Looking among 15 crystals that contain hafnium for a mean nearest-neighbour distance of 2.026 Å within 0.030 Å. Mean nearest-neighbour distance is calculated for one candidate at a time, with MACE-MPA-0 in MACE.

The candidates, with mean atomic mass as already known:

```
candidate,structure,mean atomic mass (u)
HfSi3GeSnN8,Pm,40.44
HfSiO4,P6_3mc,45.10
HfNbSi2,Pmmn,81.89
Hf2VMoO8,Cmm2,52.66
LuHfNO2,Pmma,79.89
ZrHfN2,P3m1,74.43
HfNb2Pb3O9,Cmmm,75.33
Hf5GeN8,Pm,76.94
HfWSi,half-Heusler,130.14
Hf2SiGeO8,Fmm2,48.81
HfVO4,P-4m2,48.90
Hf2Ti2NbC5,R3m,60.57
Hf2Mo3N5,R-3m,71.49
Hf2TiVSi4,Pmm2,71.02
ZrHfNi8As4,Cmmm,74.21
```

The choice is guided by earlier results for crystals that contain hafnium: where the mean atomic mass is higher, the mean nearest-neighbour distance is mostly larger. Beginning with Hf2Mo3N5, the result is 2.208 Å. To bring the result down, Hf2VMoO8 was tried, having a lower mean atomic mass of 52.66 u. It gives 2.025 Å. That meets the target. The search ends with this crystal after two runs.